GaTe (single layer): setting the minimum direct gap through the choice of strain along the line at right angles to a shortest lattice vector under uniaxial stress

I searched for the strain along the line at right angles to a shortest lattice vector under uniaxial stress that gives GaTe (single layer) a minimum direct gap of 1.65 eV, accepting a deviation of 0.01 eV. All runs used PBEsol with Quantum ESPRESSO 7.5. No settings other than 0, +1, +2 and +4 % can be used for the runs.

At 0 %, the calculation gives 1.36 eV. Since the starting point was an extreme setting and the result was too low, the search can only move in one direction. The next candidate is +2 %, and it yields 1.53 eV.

Drawing a straight line through the two most recent points puts the target near +3.4 %, so the next run is at +4 %, the closest setting available, and it yields 1.65 eV. With the result inside the tolerance, the search stops at this point.